## Matching a target minimum direct gap within a set of crystals that contain copper

The task is to find, among 11 crystals that contain copper, a crystal with a minimum direct gap of 0.77 eV within 0.08 eV. We calculate one candidate after another with AM05, using VASP 6.6.1.

Earlier calculations supply the volume per atom for all candidates, and I list them here.

```
candidate           volume per atom (Å³)
ZnCu2SiTe4 (I-42m)                26.222
Cu2O (Pn-3m)                      12.675
Ga3CuP2Se2 (P-4m2)                20.884
AlCuO2 (R-3m)                      9.947
InCuO2 (P6_3/mmc)                 13.744
Na2LiCuS2 (P-6m2)                 17.796
GaInCu2O4 (P-3m1)                 12.344
GaCuO2 (P6_3/mmc)                 10.964
Cs2CuAuO2 (C2/m)                  28.567
AlCuO2 (P6_3/mmc)                  9.948
Mg2AlCuSe4 (I-42m)                23.841
```

The choice follows a trend from earlier results. In crystals that contain copper, the minimum direct gap is mostly smaller when the volume per atom is larger. Our first calculation treats GaInCu2O4 and gives a minimum direct gap of 1.01 eV. To bring the result down, we look for a crystal with a larger volume per atom. InCuO2, at 13.744 Å³, gives 0.72 eV. The search stops here, after two runs, because this crystal meets the target closely enough.